The minimum direct gap of crystals of four elements: a screening for a specified value

This search aims to identify, among 11 crystals of four elements, one whose minimum direct gap equals 2.27 eV within 0.10 eV. The minimum direct gap of each candidate is computed individually with PBE in Quantum ESPRESSO. The mean nearest-neighbour distance of each candidate is known from earlier calculations and is listed below.

| candidate | structure | mean nearest-neighbour distance (Å) |
|---|---|---|
| Na2TaNbO6 | P4/mmm | 2.150 |
| LaY3B4O12 | R32 | 1.569 |
| RbAuC2N2 | R-3 | 1.623 |
| Na4ZrCO6 | C2 | 1.832 |
| ZrPbSeO2 | P4/mmm | 2.397 |
| Y2TaBiO7 | Imma | 2.123 |
| Sr2Li2Mg2O5 | P-3m1 | 2.226 |
| Zr2SiGeO8 | I-4 | 1.800 |
| Sr2MgMoO6 | I4/m | 2.082 |
| MgCd2TeSe2 | P3m1 | 2.671 |
| Y4CdAs4S | R3m | 2.718 |

The choice of the next candidate is guided by earlier results for crystals of four elements, in which a larger mean nearest-neighbour distance is mostly accompanied by a smaller minimum direct gap.

Beginning with ZrPbSeO2, the calculation yields a minimum direct gap of 1.17 eV. The result lies below the target. Moving to a smaller mean nearest-neighbour distance, the next candidate is Sr2MgMoO6 (2.082 Å), which gives 2.23 eV. After two runs, Sr2MgMoO6 is found to meet the target, with 2.23 eV.